A search among films with (010) faces for a target ionisation energy

The question considered here is which of 11 films with (010) faces reaches an ionisation energy of 7.39 eV to within 0.09 eV. Calculations in SIESTA 5.4.2 with LDA address it, candidate by candidate.

Values of the mean nearest-neighbour distance, obtained in earlier calculations, are available for all candidates and are given below.

```
candidate     crystal structure                    film  mean nearest-neighbour distance (Å)
Pb2TeS(010)                   –   8 Å, S at the surface                                2.947
Zn2SeS(010)              Pmc2_1                   6.8 Å                                2.327
KClO3(010)                    –  11 Å, O at the surface                                1.741
ZrHfO4(010)                  Pc                  10.1 Å                                2.042
K2PdO2(010)                Immm                   5.3 Å                                2.173
MgZnO2(010)                  Cm                   4.9 Å                                1.895
GeSnO4(010)                Cmmm                  10.0 Å                                1.935
TaVO5(010)               P2_1/m                   7.4 Å                                1.770
Cd2SnO4(010)               Pbam                  10.0 Å                                2.104
Zr2TiO6(010)                  –  8 Å, Ti at the surface                                1.943
LiGaO2(010)              Pna2_1                   9.6 Å                                1.832
```

In selecting candidates, use is made of the observation, based on earlier results for films with (010) faces, that a larger mean nearest-neighbour distance is mostly associated with a lower ionisation energy.

As the first candidate, ZrHfO4(010) is calculated, yielding an ionisation energy of 7.21 eV. This value is too low, so a crystal with a smaller mean nearest-neighbour distance is considered next: GeSnO4(010), whose mean nearest-neighbour distance is 1.935 Å. It gives 7.35 eV. As this value is within the tolerance of the target, the search is concluded, and this crystal is the one sought.